The question was which of 10 crystals of space group P3m1 had a mean nearest-neighbour distance of 2.360 Å, within 0.030 Å. I calculated the mean nearest-neighbour distance for one candidate at a time with PBE in VASP 6.6.1. The mean atomic mass of each candidate was already known and is listed below.

| candidate | mean atomic mass (u) |
|---|---|
| HfTi2SnO8 | 43 |
| WSiN2 | 60 |
| TiVSnC | 57 |
| InAgSeO | 79 |
| InAgSO | 68 |
| Fe2Co3Ni | 58 |
| ZrCdSb2 | 112 |
| Sc2Al5BN8 | 22 |
| B3SbP2 | 36 |
| BePb2SeS2 | 94 |

Among crystals of space group P3m1, earlier results showed mean atomic mass and mean nearest-neighbour distance mostly rising together: a higher mean atomic mass usually meant a larger mean nearest-neighbour distance. This guided the choice.

I started with Sc2Al5BN8, which gave 1.866 Å. Too low, so I moved to a higher mean atomic mass and tried WSiN2, whose mean atomic mass is 60 u. The result was 1.829 Å. The step to WSiN2 led away from the target, against expectation, so the mean atomic mass did not tell the whole story. The search continued. Since the value was too low, I went for BePb2SeS2, with a higher mean atomic mass of 94 u. It came out at 2.502 Å. A straight line through the last two results put the target at a mean atomic mass of about 87 u. Of the crystals left, InAgSeO came nearest (79 u), and it gave 2.363 Å. Since that was close enough to 2.360 Å, this crystal was the one sought.